# Locating the share of Pt replaced by Ni at which AuPdPt2 (Pmm2) reached the desired mean nearest-neighbour distance

We sought the share of Pt replaced by Ni at which AuPdPt2 (Pmm2) had a mean nearest-neighbour distance of 2.760 Å, within 0.005 Å, and answered the question with EAM in LAMMPS 22 Jul 2025. No settings other than 0, 25, 50, 75 and 100 % could be used for the runs.

The first run, at 50 %, gave 2.693 Å.

As the result lay below the target and the direction was not yet known, a second run was made at 0 %. This gave 2.757 Å.

With this value inside the tolerance, the search was complete after two runs.